In this exercise we look among 11 crystals of space group P6_3/mmc for one with a mean nearest-neighbour distance of 1.959 Å, within 0.030 Å. The mean nearest-neighbour distance is calculated for one candidate at a time with r2SCAN in VASP 6.6.1.

For each candidate we already know the mean atomic mass, as listed below.

| candidate | mean atomic mass (u) |
|---|---|
| Al3Ag | 47 |
| Ti2Al3C4 | 25 |
| Al3Rh | 46 |
| LaAuO2 | 92 |
| NaBC | 15 |
| Ag3Sb | 111 |
| TiAs | 61 |
| Nb2Al3C4 | 35 |
| Mg2Sc | 31 |
| Zr2TlC | 100 |
| AlC | 19 |

The choice of candidates is guided by earlier results for crystals of space group P6_3/mmc, in which a higher mean atomic mass mostly comes with a larger mean nearest-neighbour distance.

The first candidate is Ti2Al3C4, and the calculation gives 2.040 Å.

Because the value is above the target, we look for a lower mean atomic mass and take AlC (19 u). Its result is 2.002 Å.

Since we are above the target, the next candidate should have a lower mean atomic mass. We choose NaBC, whose mean atomic mass is 15 u, and get 1.959 Å.

This matches the target of 1.959 Å, so the search stops after three runs.